Aim: find the share of In replaced by Al at which In6As5P (Pm) has a lattice parameter b of 4.069 Å, within 0.010 Å. The runs use PBEsol in VASP 6.6.1. Runs can only be done at 0, 16.7, 66.7, 83.3 and 100 %. Nothing in between is available.

We begin at 0 %, which gives 4.285 Å. As the opening run used the end-most setting and the result was too high, the search can only go one way from here. 16.7 % gave 4.228 Å. By a linear estimate the target sits at about 63 %, so the next run is at the nearest available setting, 66.7 %. Result: 4.092 Å.

Right direction, too short a step. Moving on to 100 % gives 3.995 Å. Since the results at 66.7 % and 100 % bracket the target, we try 83.3 %, which lies between them, and get 4.039 Å. Closing this one unmatched. 66.7 % is the closest result (4.092 Å), but like its neighbour it sits outside the tolerance. Since 4.069 Å lies between the results for 66.7 % and 83.3 %, a straight-line estimate puts it at about 74 %.